**Which of the crystals that contain chromium has the wanted maximum zone-centre phonon frequency without LO shift**

Goal: find, among 12 crystals that contain chromium, a crystal whose maximum zone-centre phonon frequency without LO shift is 633 cm⁻¹ within 30 cm⁻¹. Calculations use PET-OMat-S in UPET 0.3.1, one candidate at a time.

Mean nearest-neighbour distances for each candidate, from earlier calculations:

```json
[
  {"candidate": "Cr3Fe3Pb2", "structure": "P-6m2", "mean nearest-neighbour distance (Å)": 2.472},
  {"candidate": "MnCrC2", "structure": "Amm2", "mean nearest-neighbour distance (Å)": 1.772},
  {"candidate": "Sr2HfCrO6", "structure": "P4/mmm", "mean nearest-neighbour distance (Å)": 2.118},
  {"candidate": "TiCrMoN3", "structure": "P3m1", "mean nearest-neighbour distance (Å)": 2.093},
  {"candidate": "TiCrPb2O6", "structure": "P4/mmm", "mean nearest-neighbour distance (Å)": 2.124},
  {"candidate": "CrAlInCu", "structure": "P4mm", "mean nearest-neighbour distance (Å)": 2.658},
  {"candidate": "VCrN2", "structure": "P4/mmm", "mean nearest-neighbour distance (Å)": 2.054},
  {"candidate": "Cr6C5", "structure": "C2/m", "mean nearest-neighbour distance (Å)": 1.891},
  {"candidate": "Mg2CrB6", "structure": "P6/mmm", "mean nearest-neighbour distance (Å)": 1.970},
  {"candidate": "CrFeCu4Ge2", "structure": "R-3m", "mean nearest-neighbour distance (Å)": 2.538},
  {"candidate": "Zr2HfCrF12", "structure": "R-3m", "mean nearest-neighbour distance (Å)": 2.047},
  {"candidate": "Li12CrMoN8", "structure": "P-4m2", "mean nearest-neighbour distance (Å)": 1.944}
]
```

Within crystals that contain chromium, earlier results mostly pair a larger mean nearest-neighbour distance with a lower maximum zone-centre phonon frequency without LO shift. The selection follows this.

The search starts with Cr3Fe3Pb2, whose maximum zone-centre phonon frequency without LO shift comes out at 245 cm⁻¹. Too low. Next is Zr2HfCrF12, which has a smaller mean nearest-neighbour distance (2.047 Å), giving 566 cm⁻¹. A linear estimate from the last two results places the target near a mean nearest-neighbour distance of 1.958 Å. The closest remaining candidate is Mg2CrB6 (1.970 Å), which gives 831 cm⁻¹. No crystal found for the target of 633 cm⁻¹. According to the guiding rule and the results collected, a suitable crystal would have its mean nearest-neighbour distance somewhere from 1.970 Å to 2.047 Å. None of the remaining untried candidates has a mean nearest-neighbour distance in that window. Closest was Zr2HfCrF12, at 566 cm⁻¹.